# Finding the strain along [110] under uniaxial stress that gives Co2SiGe (P4/mmm) a chosen transverse strain

Using PBEsol in GPAW 26.7.0, we look for the strain along [110] under uniaxial stress that brings the transverse strain of Co2SiGe (P4/mmm) to -1.0 %, within 0.1 %. You may choose only among -2, -1, +1 and +2 %, since no other settings can be run.

The search begins with a run at +1 %, which gives -0.5 %.

We know that a crystal that is stretched in one direction usually shrinks across it. With the current value too high, this points to +2 % as the next setting, which gives -1.1 %. Since this is close enough to -1.0 %, the search is complete.